Which of these 11 crystals of three elements has a minimum direct gap of 5.386 eV, within 0.200 eV? The minimum direct gap is calculated for one candidate at a time with HSE06 in the unnamed code. Earlier calculations give the mean nearest-neighbour distance for each candidate:

```
candidate  structure  mean nearest-neighbour distance (Å)
LuSiO           R-3m                                2.264
Sn2Pb3Se5       R-3m                                3.047
Sc2GaN3         C2/c                                2.172
NbBiO4          P2/c                                1.987
Sn5PbTe6        C2/m                                3.168
GeSnO4        I4_1md                                1.902
YTaO4         Cmc2_1                                1.993
LaLuO3          Pnma                                2.242
LiScO2          R-3m                                1.848
Ga3As2P        I-4m2                                2.420
CsSnBr3         Pnma                                3.047
```

Among crystals of three elements, a larger mean nearest-neighbour distance has mostly gone with a smaller minimum direct gap in earlier results. That guides the choice here. The first candidate is NbBiO4. Its minimum direct gap comes out at 3.345 eV. That is too low, so next is a crystal with a smaller mean nearest-neighbour distance. This is LiScO2, at 1.848 Å, and it gives 5.418 eV. That matches 5.386 eV within the tolerance, so this is our crystal.